At which pressure does the density of Li2Mn3GaO8 (R-3m) reach 4.984 g/cm³, within 0.020 g/cm³? You answer this with r2SCAN calculations in VASP. For this task, you pick your runs from 0, 4, 8, 12 and 16 GPa and from nothing else.

You start at 16 GPa and obtain 5.064 g/cm³. So far the result is too high. We know that pressure raises the density. This tells us which side to search, and the next run uses 12 GPa, which gives 4.971 g/cm³. The value is within the tolerance, and the search ends after two runs. Exactly 4.984 g/cm³ corresponds to about 12.56 GPa, interpolated between the runs.